## Finding the share of Ga replaced by Al at which GaP (zinc blende) reaches a target density

The question is at which share of Ga replaced by Al the density of GaP (zinc blende) reaches 4.1 g/cm³, within 0.1 g/cm³. This can be answered with calculations using PET-MAD-S 1.6 in UPET. Only the following settings can be run: 0, 25, 50, 75 and 100 %.

A first run at 50 % comes out at 3.2 g/cm³. The result falls short of the target, but one point gives no direction. A run at 25 % gives 3.7 g/cm³. A straight line through the last two runs reaches the target at about 5 %. The nearest available setting is 0 %, which gives 4.1 g/cm³. That falls within the tolerance around the target, which ends the search.